**Finding the strain along [11-20] under uniaxial stress that gives SrBi2O6 (P-31m) a set minimum direct gap**

Goal: a minimum direct gap of 2.739 eV ± 0.009 eV for SrBi2O6 (P-31m), by varying the strain along [11-20] under uniaxial stress. Calculations: HSE06, VASP. Structures: relaxed with r2SCAN before these calculations. The search is restricted to the settings 0, +1, +2 and +3 %.

Start at +1 %, which gives 2.795 eV.

This is too high. To find the direction, a second run at +3 % gives 2.679 eV.

The last two runs, joined by a straight line, point to about +2.0 %. At +2 %, the closest available, the result is 2.738 eV.

This is within the tolerance of the target, so the search ends.